# Tuning the density of Si3Ge (P3m1) by biaxial strain in the (10-10) plane

For Si3Ge (P3m1), we need the biaxial strain in the (10-10) plane at which its density comes to 3.034 g/cm³ within 0.010 g/cm³. We find it with PBE runs in VASP 6.6.1. Only the settings -2, -1, 0, +1 and +2 % are available for runs.

The first run, at -1 %, gives 3.132 g/cm³. The value so far is too high. Since stretching a crystal usually lowers its density, the next run uses +1 %, which gives 3.034 g/cm³. Since this falls within the tolerance, no further run is needed.